**GaSb (zinc blende): finding the biaxial strain in the (001) plane that gives the wanted minimum direct gap**

We want the minimum direct gap of GaSb (zinc blende) to be 0.431 eV, give or take 0.030 eV. The setting we change is the biaxial strain in the (001) plane. Each run is an r2SCAN calculation in GPAW. Only a fixed set of settings can be run: -2, 0, +1 and +2 %.

The first run, at 0 %, gives 0.497 eV. Too high. We do not yet know which way the setting should move. A second run at +2 % gives 0.173 eV.

The target is somewhere between the runs at 0 % and +2 %. We pick +1 % from that range. The result is 0.333 eV. The target of 0.431 eV is bracketed by 0 % and +1 %, which are neighbouring settings. Both results still fall outside the tolerance. We report 0 % as the closest, with 0.497 eV. If we draw a straight line between the two results, the target sits at about +0.4 %.